The aim is to find, among 12 crystals of three elements, a crystal with a band gap of 1.41 eV, to within 0.10 eV. Each candidate is calculated in turn with HSE06@PBE in GPAW. Structures had been relaxed with r2SCAN prior to these runs. The mean atomic mass is already known for each candidate, as listed below.

| candidate | mean atomic mass (u) |
|---|---|
| Ga3AlAs4 (Cm) | 67.0 |
| Al5AsP4 (I-4) | 33.4 |
| Cs2Pt3Se4 (Fmmm) | 129.7 |
| ZrSnO4 (P2_1/c) | 45.7 |
| Pb5Se4S (Immm) | 138.4 |
| Ba3Nb2O8 (R-3m) | 55.8 |
| RbAgCl2 (P-3m1) | 66.1 |
| InAlSb2 (P-4m2) | 96.3 |
| CsAuCl3 (I4/mmm) | 87.2 |
| Rb2SnBr6 (Fm-3m) | 85.5 |
| Zn8Se3S5 (P3m1) | 57.5 |
| Na6ZnS4 (P6_3mc) | 30.1 |

Guide for the choice: in earlier results for crystals of three elements, crystals with a higher mean atomic mass have mostly had a smaller band gap.

I start with Rb2SnBr6, which gives 2.29 eV.

Too high. I pick InAlSb2, with a higher mean atomic mass of 96.3 u, and get 1.07 eV.

Fitting a straight line to the last two results gives a mean atomic mass of about 93.3 u. The nearest candidate left is CsAuCl3, at 87.2 u, which gives 1.36 eV.

This crystal fits the requirement. Search complete.